I look among 11 crystals that contain aluminium for one with a shear modulus of 35.58 GPa, to within 3.00 GPa. Each candidate is calculated in turn with PET-OMat-S in UPET 0.3.1.

From earlier calculations I already have the volume per atom of each candidate:

| candidate | volume per atom (Å³) |
|---|---|
| ZrTaAlC (P6_3mc) | 15.86 |
| Al4Ni3Ag (P4/mmm) | 13.12 |
| TiAl2Ag (R3m) | 16.83 |
| YAlGa2N4 (Pm) | 12.99 |
| Al8Co3Cu3Rh2 (Pmm2) | 12.72 |
| AlCoCuIr (F-43m) | 12.65 |
| Nb6AlPt (P-4m2) | 17.65 |
| Al2CuAsS2 (I-4m2) | 20.22 |
| Al2GaInSb4 (Pm) | 31.71 |
| Al5RhW2 (P4/mmm) | 15.13 |
| AlW6SiC4 (P-6m2) | 12.32 |

Among crystals that contain aluminium, a larger volume per atom has mostly gone with a lower shear modulus in earlier results, so I let the volume per atom guide my choice. For Al2GaInSb4, the first candidate, the shear modulus is 23.91 GPa. Too low, so next a crystal with a smaller volume per atom: Al2CuAsS2, at 20.22 Å³. It gives 36.02 GPa. This is the crystal sought. Search finished after two runs.